# Finding a target change in volume per atom among point defects in crystals that contain carbon

There are 12 point defects in crystals that contain carbon to choose from, and the goal is a change in volume per atom of 1.4 % within 0.2 %. Candidates are calculated in turn with PET-MAD-S 1.6 in UPET 0.3.1. The table lists the distance to the site's neighbours for each candidate, as obtained in earlier calculations.

\begin{tabular}{lrrr}
\hline
candidate & crystal structure & defect & mean distance to neighbours (Å) \\
\hline
MoSi2C3 & P3m1 & P-doped, cell of 48 atoms & 2.302 \\
Ti3CN2 & P-3m1 & 12.5\% P & 2.292 \\
Si3PbC4 & P3m1 & Ta-doped, cell of 32 atoms & 2.059 \\
AlMo3C2 & P6\_3/mmc & 25\% Pb & 3.068 \\
Ta4NbC5 & R-3m & 25\% W & 2.200 \\
Zr2CS & P6\_3/mmc & 6.25\% Hf & 2.289 \\
Hf2TlC & P6\_3/mmc & N-doped, cell of 32 atoms & 2.266 \\
TaNb2CN2 & P3m1 & Bi-doped, cell of 24 atoms & 2.423 \\
SiC & R3m & 14.3\% Sb & 2.172 \\
WMo3C4 & Imm2 & Nb-doped, cell of 32 atoms & 2.248 \\
Ti3C2F & P-4m2 & 25\% N & 2.166 \\
Ti4C3 & R-3m & Zn-doped, cell of 28 atoms & 2.237 \\
\hline
\end{tabular}

In earlier results for point defects in crystals that contain carbon, the distance to the site's neighbours and the change in volume per atom mostly rise together. A larger distance to the site's neighbours therefore points to a larger change in volume per atom, and that guides the choice.

1. I started with SiC with 14.3% Sb and got a change in volume per atom of 7.9 %.
2. That is too high, so the next pick has a smaller distance to the site's neighbours: Ta-doped Si3PbC4, with 2.059 Å. It gives -2.4 %.
3. From the last two results, the linear estimate is a distance to the site's neighbours of about 2.101 Å. Among those left, Ti3C2F with 25% N is nearest with 2.166 Å. It gives -1.8 %.

After three runs, the search ends without a match. Going by the results so far and the rule that guided the search, the crystal we want should have a distance to the site's neighbours between 2.166 Å and 2.172 Å, but none of the untried candidates falls in that window. The closest result was that of Ti3C2F with 25% N, at -1.8 %.